## MgZnSi2N4 (Pc): finding the pressure that gives the wanted lattice parameter c

Goal: a lattice parameter c of 7.8590 Å for MgZnSi2N4 (Pc), within 0.0100 Å, by adjusting the pressure. Calculations: PBEsol, the unnamed code. I have 0, 5, 10 and 20 GPa to choose from when setting up runs, and nothing in between.

Starting at 0 GPa, I get 8.0816 Å.
The result so far is too high. Since pressure usually shortens the lattice parameters, I moved to 5 GPa, which gives 8.0170 Å.
From a linear estimate over the last two runs, the target should be near 17.2 GPa. The nearest setting I can use is 20 GPa: 7.8598 Å.
That is within the tolerance, so the search ends here.